### Search among crystals of three elements for a given mean nearest-neighbour distance

This entry records a search among 9 crystals of three elements for one with a mean nearest-neighbour distance of 2.302 Å, to within 0.040 Å. Candidates are calculated one after another using PBEsol in VASP.

For all candidates, the mean atomic mass is available in advance. The values are as follows.

```
candidate          mean atomic mass (u)
FeCo2Pd (P4/mmm)                  70.03
HfTaIr6 (Fm-3m)                  189.09
LaRhGe3 (I4mm)                    91.94
AgPtMo6 (Pm-3)                   109.83
Ga2AuBi3 (P6/mmm)                160.56
DyVO4 (I4_1/amd)                  46.24
V2Co3Si4 (P-3m1)                  43.45
B3PN2 (P3m1)                      15.24
KTaO3 (Cmcm)                      53.61
```

For crystals of three elements, previous results indicate that the mean nearest-neighbour distance is mostly larger when the mean atomic mass is higher. This is used to order the candidates. Starting with AgPtMo6, the result was 2.548 Å. Too high. Following the rule of thumb, FeCo2Pd was chosen next for its lower mean atomic mass of 70.03 u, and it gave 2.553 Å. The rule of thumb did not hold for FeCo2Pd, whose result lies further from the target. The mean atomic mass alone is not decisive, so the search proceeds. As the value is too high, the search moved to a lower mean atomic mass, choosing V2Co3Si4 (43.45 u). The calculation gave 2.299 Å. The result matches the target of 2.302 Å, so this is the crystal that was looked for. The search took three runs.